**Finding the biaxial strain in the (001) plane that gives GeSnO4 (I4_1md) a target maximum zone-centre phonon frequency without LO shift**

Using PBEsol in VASP 6.6.1, we looked for the biaxial strain in the (001) plane at which the maximum zone-centre phonon frequency without LO shift of GeSnO4 (I4_1md) equals 829 cm⁻¹ to within 4 cm⁻¹. The calculations can only be carried out at -1.5, 0, +1.5 and +3 %, so the answer has to come from among these settings.

A first run at 0 % comes out at 798 cm⁻¹. That is below the target. To see which way the value moves, we also ran at -1.5 % and obtained 826 cm⁻¹. The result is within the tolerance, which completes the search after two runs.